Suppose we need the in-plane stress of GaIn3As2P2 (Cm) to be −1.943 GPa, within 0.200 GPa. We find the biaxial strain in the (010) plane that achieves this by calculating with PBE in VASP 6.6.1 at one setting after another. Keep in mind that the search is limited to the settings -1.6, -0.8, +0.8 and +1.6 %, because runs can only be carried out at these.

We begin at +1.6 % and obtain 1.808 GPa.

The result so far is too high. Since more stretching needs more tensile stress, the next setting should lie on the side that corrects this, so we ran −0.8 %, which gave −0.895 GPa.

From a linear estimate based on the last two runs, about −1.73 % should reach the target. The closest setting available is −1.6 %, giving −1.871 GPa.

That is close enough to the target of −1.943 GPa, and no further runs were needed. In total the search took three runs.